**Finding the thickness of a film with (0001) faces that gives Al3Cu2 (P-3m1) a chosen mean nearest-neighbour distance**

At which thickness of a film with (0001) faces does the mean nearest-neighbour distance of Al3Cu2 (P-3m1) reach 2.4765 Å, to within 0.0010 Å? Calculations with PBEsol in Quantum ESPRESSO answer the question. The available runs cover 5, 10, 15 and 20 Å and nothing in between.

We start at 15 Å and obtain 2.4697 Å.

That is too low, and a single run does not show which way to go, so a second run follows at 20 Å. It gives 2.4669 Å.

That was the wrong direction, so the next run is at 5 Å, on the other side. It gives 2.4861 Å.

Since the target falls between the values at 5 Å and 15 Å, we try 10 Å, which sits between them, and get 2.4771 Å.

With the target reached within the tolerance, no further runs are needed. In total the search took four runs.